We search for the pressure that brings the lattice parameter b of HfSeS (C2/m) to 3.661 Å within 0.005 Å, using rev-vdW-DF2 in CP2K. The available runs cover 0, 1.5, 3, 4.5 and 6 GPa and no settings in between.

The first run, at 0 GPa, gives 3.684 Å. The current result is too high, and pressure usually shortens the lattice parameters. The search therefore tries 3 GPa next and obtains 3.634 Å. The linear estimate from the last two runs puts the target near 1.4 GPa. We run the closest setting, 1.5 GPa, and get 3.658 Å. That result meets the tolerance, and the search ends after three runs.

All runs described so far appear in the table below in the order they were made.

```
pressure (GPa)	b (Å)
0	3.684
3	3.634
1.5	3.658
```